We look for the biaxial strain in the (001) plane that brings the volume per atom of HfTi3C2N2 (Pmmm) to 10.25 Å³, within 0.02 Å³, calculating each setting with PBEsol in VASP 6.6.1. The settings available for the runs are -1, -0.5, 0, +0.5 and +1 %, and no others.

The search opens with a run at 0 %, which gives 10.22 Å³. So far the result is too low. We know that stretching a crystal usually gives it more volume, so the next run uses +0.5 %. It gives 10.30 Å³. The target of 10.25 Å³ lies between the results for 0 % and +0.5 %, which are neighbouring settings, but neither result is within the tolerance. The closest is 0 %, with 10.22 Å³. A straight line between the two results reaches the target at about +0.19 %.